Among 15 crystals of space group I-4m2, I searched for one with a minimum optical phonon frequency of 29 cm⁻¹, within 7 cm⁻¹. The calculations used PET-OMAD-S in UPET, one candidate per run. Each candidate's bulk modulus is known from earlier calculations, as follows:

```json
[
  {"candidate": "Ga3AsP2", "bulk modulus (GPa)": 73.2},
  {"candidate": "AlIn4P5", "bulk modulus (GPa)": 68.4},
  {"candidate": "Al2GaN3", "bulk modulus (GPa)": 190.3},
  {"candidate": "Al2GaP3", "bulk modulus (GPa)": 81.3},
  {"candidate": "Ga2InSbAs2", "bulk modulus (GPa)": 54.2},
  {"candidate": "KLiHgTe2", "bulk modulus (GPa)": 20.2},
  {"candidate": "Ge2SnPb2C", "bulk modulus (GPa)": 52.0},
  {"candidate": "BeCd2Te2S", "bulk modulus (GPa)": 51.3},
  {"candidate": "TiAlN", "bulk modulus (GPa)": 170.4},
  {"candidate": "Al3AsN2", "bulk modulus (GPa)": 136.0},
  {"candidate": "Al2GaAs3", "bulk modulus (GPa)": 66.0},
  {"candidate": "In5Sb3As2", "bulk modulus (GPa)": 45.8},
  {"candidate": "Al3AsP2", "bulk modulus (GPa)": 77.9},
  {"candidate": "GaIn4P5", "bulk modulus (GPa)": 67.6},
  {"candidate": "Ti2Mo2CN", "bulk modulus (GPa)": 185.7}
]
```

For crystals of space group I-4m2, earlier results link the two properties. Those with a higher bulk modulus mostly have a higher minimum optical phonon frequency. I picked candidates on that basis.

The first candidate is AlIn4P5. Its minimum optical phonon frequency comes out as 54 cm⁻¹. The value is too high. Next came In5Sb3As2, with a lower bulk modulus of 45.8 GPa. That gives 36 cm⁻¹. So this is the crystal that meets 29 cm⁻¹.